## Searching crystals that contain antimony for a target minimum optical phonon frequency

We now ask which of 9 crystals that contain antimony has a minimum optical phonon frequency of 111.6 cm⁻¹, within 2.0 cm⁻¹, calculating the minimum optical phonon frequency for one candidate at a time with PBEsol in the unnamed code. Each candidate's volume per atom is already available from earlier calculations, and the table below sets these values out.

| candidate | structure | volume per atom (Å³) |
|---|---|---|
| InSb | C2/m | 26.147 |
| Ga4SbAs2P | P3m1 | 23.397 |
| Hf2AlPt2Sb | I-42d | 20.192 |
| TaNbSb2 | Cm | 20.671 |
| Al2SbP | R-3m | 19.267 |
| AlGa3Sb3P | Pmm2 | 26.332 |
| Al4SbP3 | Cm | 22.366 |
| PtSnSb | Pmn2_1 | 23.125 |
| Ga2SbAsP2 | Imm2 | 22.321 |

Earlier results for crystals that contain antimony show that those with a larger volume per atom mostly have a lower minimum optical phonon frequency, and this guides our choice among the candidates.

1. The search opens with TaNbSb2, whose calculated minimum optical phonon frequency is 77.4 cm⁻¹.
2. Since the value is too low, the search turns to a smaller volume per atom, choosing Al2SbP (19.267 Å³). It gives 112.5 cm⁻¹.

That falls within the tolerance, so the search ends here with this crystal after two runs.